For YInMoSnS8 (I-4m2), the volume per atom depends on the pressure. This search finds the pressure that gives a volume per atom of 23.2 Å³, within 0.1 Å³. The calculations are done with PBEsol in GPAW 26.7.0. Only the settings 0, 1.5, 3 and 4.5 GPa are available for runs.

A first calculation is made at 0 GPa. It returns 24.7 Å³.

The value so far is too high. Since pressure lowers the volume per atom, the next setting is taken from the side this points to. That setting is 3 GPa. It gives 23.6 Å³.

Fitting a straight line to the last two runs gives an estimate of 4.1 GPa. The run is made at 4.5 GPa, the nearest available setting. The result is 23.2 Å³.

This value lies within the tolerance. The search is complete after three runs.

The table below lists all runs described above, in the order in which they were made.

```
pressure (GPa)  volume per atom (Å³)
0                               24.7
3                               23.6
4.5                             23.2
```